The question here is which of 11 crystals that contain indium has a formation energy of -0.1616 eV/atom, within 0.0200 eV/atom. We calculate the formation energy for one candidate at a time, using PBEsol in VASP.

We start from the known mean atomic mass of each candidate, listed here.

```
candidate  structure  mean atomic mass (u)
Al2InAsP2      I-4m2                 50.94
La6MgIn       P4/mmm                121.57
InNi4Bi        F-43m                 93.10
LiIn2Cu        F-43m                 75.03
SrIn3       P6_3/mmc                108.02
GaIn4P5         Imm2                 68.39
Al5InN6       P4/mmm                 27.81
In3AuSn           Cm                132.03
GaInSbP       Pmc2_1                 84.32
InAu3          Fm-3m                176.43
BeInN         P2_1/c                 45.95
```

In crystals that contain indium, as earlier results show, the formation energy is mostly higher when the mean atomic mass is higher. This served as our guide in the search.

We start with BeInN, which gives -0.4306 eV/atom.

The result is below the target. We therefore pick GaInSbP, whose mean atomic mass is higher at 84.32 u, and obtain -0.1653 eV/atom.

This crystal therefore meets the requirement, which completes the search after two runs.